CaMg3Se4 (Cm): adjusting the pressure to obtain a set lattice parameter a

Using PBEsol in the unnamed code, we searched for the pressure at which the lattice parameter a of CaMg3Se4 (Cm) came to 13.6922 Å, within 0.0200 Å. The only settings at which runs could be carried out were 0, 1, 2 and 3 GPa.

The first setting tried was 0 GPa, and the result was 15.6050 Å.

At this point the value was too high. From physics, pressure usually shortens the lattice parameters. Following this, 2 GPa was run next and gave 13.6835 Å.

This was within the tolerance of the target, so the search ended.

From an interpolation between the runs, exactly 13.6922 Å would be reached at about 1.99 GPa.